Which strain along [001] under uniaxial stress gives Zn7HgTe7Se (Pm) a minimum direct gap of 0.877 eV? We accept any result within 0.009 eV. To find out, we run rSCAN calculations in GPAW. Keep in mind how the structures were prepared. They were relaxed earlier with r2SCAN. Keep in mind that only a few settings are available. They are -2, -1, 0, +1 and +2 %.

At 0 %, the first calculation yields 0.982 eV.
We are too high. A single run cannot show the right direction. The second run, at +2 %, gives 0.879 eV.
This result is within the tolerance. No more runs are needed.